# Finding the pressure at which AlCuO2 (R-3m) reaches a target volume per atom

We sought the pressure at which the volume per atom of AlCuO2 (R-3m) reaches 9.73 Å³, within 0.02 Å³, using rigid-ion Morse calculations in LAMMPS 22 Jul 2025. Within this study, runs can be made at 0, 2, 4, 6 and 8 GPa and at no other setting.

Starting from 4 GPa, we obtain 9.63 Å³.

At this stage the result was too low. It is known that pressure lowers the volume per atom, so 0 GPa was chosen next, giving 9.84 Å³.

At 2 GPa, the setting closest to the linear estimate of 2.1 GPa, the result is 9.73 Å³.

This lies within the tolerance, and the search for 9.73 Å³ ended after three runs.